Using LDA in Quantum ESPRESSO, candidates among 11 crystals of the CsCl type are calculated one by one until one has an elastic constant C12 within 7.0 GPa of 187.9 GPa.

The mean nearest-neighbour distance of each candidate is known from earlier calculations:

| candidate | mean nearest-neighbour distance (Å) |
|---|---|
| FeSi | 2.346 |
| KCl | 3.141 |
| AlRh | 2.555 |
| CsCl | 3.436 |
| ScCd | 2.974 |
| AlCo | 2.420 |
| MnSi | 2.377 |
| CaTl | 3.250 |
| TiRe | 2.649 |
| ScPt | 2.796 |
| LaZn | 3.153 |

Since earlier results for crystals of the CsCl type mostly pair a larger mean nearest-neighbour distance with a lower elastic constant C12, this trend directs the search.

For CaTl, the first candidate, the calculation gives 36.3 GPa. To bring the value up, MnSi is taken next, since its mean nearest-neighbour distance is smaller (2.377 Å). The result is 192.9 GPa. The search therefore ends here, after two runs, with the crystal that reaches 187.9 GPa.